Among 12 crystals of three elements, we seek one with a maximum zone-centre phonon frequency without LO shift of 259 cm⁻¹ (within 30 cm⁻¹). Candidates are calculated singly, with SevenNet-l3i5 in SevenNet 0.13.0, until one meets this.

The following table shows the volume per atom of the candidates, as found in earlier calculations.

```
candidate         structure  volume per atom (Å³)
Zn2Sn3S5             I4/mmm                 22.25
Na4H3F               P4/mmm                 13.91
Mg4Hg3O7               R-3m                 11.77
CdFe5O8               F-43m                 11.93
Sc5AlN6                P31m                 13.00
CoPdGe                P-62m                 13.76
NiAuSn4              P4/mmm                 23.67
Zr7P4O8                 P-1                 16.29
CaCuH3     cubic perovskite                  9.29
FePtAs                P-62m                 14.47
Sn4PbSe5             I4/mmm                 28.31
HfZnO3                  R3c                 11.89
```

Earlier results for crystals of three elements show that those with a larger volume per atom mostly have a lower maximum zone-centre phonon frequency without LO shift. This guides the choice of the next candidate.

1. The first candidate is Mg4Hg3O7, whose maximum zone-centre phonon frequency without LO shift comes out as 572 cm⁻¹.
2. Since the value exceeds the target, the next candidate should have a larger volume per atom. This is Zr7P4O8, at 16.29 Å³, which yields 617 cm⁻¹.
3. With Zr7P4O8 the value moved in the wrong direction, which shows that volume per atom does not decide everything. The search continues. Since the value exceeds the target, the next candidate should have a larger volume per atom. This is NiAuSn4, at 23.67 Å³, which yields 114 cm⁻¹.
4. The last two results, taken on a straight line, point to a volume per atom of about 21.54 Å³. We therefore take Zn2Sn3S5, whose volume per atom of 22.25 Å³ is nearest, and obtain 269 cm⁻¹.

This is the crystal that was sought, so the search stops after four runs.